**Adjusting pressure to reach a target lattice parameter c in AlCuAg2 (P4/mmm)**

For AlCuAg2 (P4/mmm), the pressure is varied until the lattice parameter c comes to 3.678 Å within 0.009 Å, with each run calculated by PBEsol in SIESTA. The available settings are 0, 4, 8 and 16 GPa, and runs at settings in between are not possible.

The first run, at 4 GPa, gives 3.726 Å. At present the value is too high. Physics tells us that pressure usually shortens the lattice parameters, so 8 GPa comes next. Its result is 3.675 Å. The target is reached at 8 GPa, with 3.675 Å. In total, two runs were needed. Exactly 3.678 Å would correspond to about 7.76 GPa, interpolated between the runs.